The goal was to find, among 14 crystals that contain zinc, a crystal with a band gap of 3.329 eV, give or take 0.100 eV. Candidates were calculated one by one with revPBE+D3(BJ) in CP2K 2026.2. The atomic positions and cells came from an earlier relaxation with PBE. The known mean atomic mass of the candidates is shown in the following table.

```json
[
  {"candidate": "Mg5ZnO6", "structure": "C2/m", "mean atomic mass (u)": 23.57},
  {"candidate": "ZnCdSe2", "structure": "P3m1", "mean atomic mass (u)": 83.93},
  {"candidate": "MgZnCd2Te4", "structure": "Cm", "mean atomic mass (u)": 103.11},
  {"candidate": "SrZnTeO", "structure": "Cmcm", "mean atomic mass (u)": 74.15},
  {"candidate": "Mg6ZnO7", "structure": "R-3m", "mean atomic mass (u)": 23.09},
  {"candidate": "Zn4CdSe2S3", "structure": "Cm", "mean atomic mass (u)": 62.81},
  {"candidate": "MgZn4Cd3Se8", "structure": "P3m1", "mean atomic mass (u)": 78.43},
  {"candidate": "Zn2Cd3Se2S3", "structure": "Cm", "mean atomic mass (u)": 72.21},
  {"candidate": "Mg3Zn4CdSe8", "structure": "P3m1", "mean atomic mass (u)": 67.41},
  {"candidate": "Zn3CdO4", "structure": "Pm", "mean atomic mass (u)": 46.57},
  {"candidate": "MgZnIn4O8", "structure": "F-43m", "mean atomic mass (u)": 48.35},
  {"candidate": "Zn3Cd2Se2S3", "structure": "Cm", "mean atomic mass (u)": 67.51},
  {"candidate": "Zn5Se2S3", "structure": "Cm", "mean atomic mass (u)": 58.10},
  {"candidate": "Mg7ZnO8", "structure": "P2/m", "mean atomic mass (u)": 22.72}
]
```

For crystals that contain zinc, earlier results suggested that a higher mean atomic mass usually meant a smaller band gap, so the search followed that lead. First came Zn3CdO4, and its band gap turned out to be 0.429 eV. With the result too low, the next pick was Mg6ZnO7, whose mean atomic mass was lower at 23.09 u. It gave 3.328 eV. With that result, the search had found its crystal after two runs.